Which biaxial strain in the (001) plane gives YAgTeS (Pmm2) the wanted density

Runs with r2SCAN in GPAW determine at which biaxial strain in the (001) plane the density of YAgTeS (Pmm2) equals 5.788 g/cm³, within 0.010 g/cm³. For this question, the workflow performs runs at -2, -1, 0, +1 and +2 % and at no intermediate setting.

The search begins at 0 %, with a result of 5.732 g/cm³. The current result is too low, and stretching a crystal usually lowers its density. The next run therefore uses -2 % and yields 5.846 g/cm³.

A straight line through the two latest results meets the target near -1.0 %, so the next run uses -1 % and returns 5.790 g/cm³. That is within the tolerance, which ends the search after three runs.